## Matching a prescribed density of states near the Fermi level within crystals of space group Pmmm that contain nickel

Which of 9 crystals of space group Pmmm that contain nickel has a density of states near the Fermi level of 0.54 states/eV per atom, to within 0.01 states/eV per atom? The density of states near the Fermi level is obtained candidate by candidate from LDA (VWN) calculations in FLEUR MaX-R8.1. The crystal structures were relaxed beforehand with PBEsol. Already known for all candidates is the mean atomic mass, shown in the table below.

| candidate | mean atomic mass (u) |
|---|---|
| NiPtMo2 | 111 |
| Zn2GaInNi4 | 69 |
| FeNi2Pt | 92 |
| CoNiPt2 | 127 |
| FeCoNiPd | 70 |
| TaCoNiRu | 100 |
| FeNiPdPt | 104 |
| Co2NiPt | 93 |
| FeCoNiPt | 92 |

For crystals of space group Pmmm that contain nickel, previous results show a higher density of states near the Fermi level in most cases where the mean atomic mass is higher. This relation directs the search.

NiPtMo2 is taken first and gives 0.82 states/eV per atom.

Since the result is too high, FeNi2Pt is chosen next for its lower mean atomic mass (92 u). Its calculation yields 1.14 states/eV per atom.

The result for FeNi2Pt moved away from the target, contrary to the rule of thumb, so the mean atomic mass does not determine the outcome alone. The search continues. As the result exceeds the target, the next candidate has a lower mean atomic mass. This is Zn2GaInNi4, at 69 u, which gives 0.54 states/eV per atom.

With its result inside the tolerance, this crystal is the one sought, and no further candidates are examined.